This search looks for the biaxial strain in its plane at which the minimum direct gap of ZnPbTe2 (single layer) hits 1.44 eV to within 0.01 eV, using PBE as implemented in VASP. Only -0.5, 0, +0.5 and +1 % are available as settings for a run.

Our first setting is 0 %. It gives 1.38 eV. That is too low, and a single run does not tell us which way to go, so we make a second run at +0.5 %. It gives 1.29 eV.

A linear estimate from the last two runs points to about -0.33 %. We run at the closest available setting, -0.5 %, and get 1.44 eV. This is close enough to the target of 1.44 eV, and the search stops after three runs.